The question was which of 10 crystals of space group Im-3m had a maximum zone-centre phonon frequency without LO shift of 266.0 cm⁻¹, within 3.0 cm⁻¹. The maximum zone-centre phonon frequency without LO shift was calculated with PBEsol in the unnamed plane-wave code, one candidate at a time.

The mean nearest-neighbour distance of each candidate was known from earlier calculations and is listed in the following table.

| candidate | mean nearest-neighbour distance (Å) |
|---|---|
| V7Rh | 2.559 |
| K3W4O12 | 2.068 |
| Fe4Co3Pd | 2.475 |
| Nb3W5 | 2.765 |
| Mn3AlIr4 | 2.595 |
| AlNi4Ge3 | 2.513 |
| InNi4Ge3 | 2.578 |
| Fe4Co3Ni | 2.425 |
| Ta3Mo5 | 2.753 |
| Rb4Br3Cl | 3.491 |

Earlier results for crystals of space group Im-3m had shown that those with a larger mean nearest-neighbour distance mostly had a lower maximum zone-centre phonon frequency without LO shift, and this guided the choice.

The search began with Rb4Br3Cl, which gave 98.7 cm⁻¹.

This was too low, so a crystal with a smaller mean nearest-neighbour distance was taken next: Nb3W5, whose mean nearest-neighbour distance was 2.765 Å. It gave 264.3 cm⁻¹.

The crystal examined last was accordingly the one being looked for.